Sought: the biaxial strain in the (100) plane that gives NbV2WO8 (Cmm2) a maximum atomic spin moment of 0.97 μB, within 0.02 μB. All runs were made with PBEsol in Quantum ESPRESSO. No settings other than -2.4, -1.2, 0, +1.2 and +2.4 % were considered in the calculations.

At 0 %, the first run yields 1.10 μB.

The result lies above the target. To find the direction, a second run is performed at -1.2 %, which yields 0.98 μB. This value lies within the tolerance, so the search was concluded after two runs.